# Target volume per atom of Ni3Cu5 (Cm) via control of biaxial strain in the (001) plane

The question is at which biaxial strain in the (001) plane the volume per atom of Ni3Cu5 (Cm) equals 11.693 Å³, to within 0.010 Å³. It is answered by MACE-MPA-0 calculations carried out in MACE 0.3.16. Runs are available only at the following settings: 0, +0.75, +1.5 and +2.25 %.

Run 1, at 0 %: 11.552 Å³.
As stretching a crystal usually gives it more volume, a value that is too low indicates on which side to continue. The next run uses +1.5 % and yields 11.695 Å³.
The result agrees with the target of 11.693 Å³ within the tolerance. The search is complete after two runs.
Interpolating between the calculated points, 11.693 Å³ corresponds to a setting of about +1.479 %.